We look for the biaxial strain in the (001) plane that brings the density of Ge2SnSe3 (Cm) to 5.366 g/cm³, within 0.008 g/cm³, using PBE calculations in GPAW. Runs are possible only at the following settings: -1.6, -0.8, 0, +0.8 and +1.6 %.

At 0 % the first run gives 5.449 g/cm³. +0.8 % is chosen next, because the value is too high and stretching a crystal usually lowers its density. It gives 5.408 g/cm³. The last two runs give a linear estimate of about +1.62 %. At +1.6 %, the nearest available setting, the result is 5.366 g/cm³. That is within the tolerance. The search stops here, after three runs.